For 17 films that contain gallium, the electron affinity is computed candidate by candidate with HSEsol in VASP until one reaches 3.409 eV within 0.050 eV. Structural relaxation was performed with PBE before the property calculations.

Previously calculated band gaps for all candidates are as follows.

| candidate | crystal structure | film | band gap (eV) |
|---|---|---|---|
| GaAlAs2(11-20) | R3m | 6.1 Å | 0.89 |
| ScAlGaN3(11-20) | P3m1 | 9.2 Å | 2.10 |
| GaIn2As3(11-20) | P3m1 | 10.7 Å | 1.23 |
| AlGaSbAs(11-20) | P3m1 | 6.3 Å | 1.00 |
| Ga4InAs5(100) | Imm2 | 4.1 Å | 2.21 |
| AlGa2Sb2As(11-20) | P3m1 | 8.6 Å | 1.41 |
| GaInSb2(11-20) | R3m | 4.5 Å | 1.59 |
| AlGa2As3(100) | I-4m2 | 8.1 Å | 1.75 |
| CaGa2P2(11-20) | P6_3/mmc | 7.7 Å | 0.57 |
| AlGa2Sb3(100) | Imm2 | 8.8 Å | 1.32 |
| GaInAs2(11-20) | R3m | 4.2 Å | 2.19 |
| GaIn2N3(100) | I-4m2 | 6.9 Å | 1.42 |
| GaInSbAs(11-20) | R3m | 8.8 Å | 1.34 |
| GaCuS2(110) | I-42d | 7.6 Å | 2.49 |
| MgAlGaO4(11-20) | R3m | 4.8 Å | 4.30 |
| LiGaTe2(110) | I-42d | 9.1 Å | 2.55 |
| Al2GaSbAs2(11-20) | P3m1 | 8.4 Å | 1.53 |

Among films that contain gallium, previous calculations indicate that those with a larger band gap mostly have a smaller electron affinity, which is used to select the next candidate.

The search starts with GaIn2N3(100): 4.662 eV. Since the result is too high, the next candidate has a larger band gap. MgAlGaO4(11-20), with 4.30 eV, gives 3.390 eV. With this result, the crystal matching the target of 3.409 eV is found.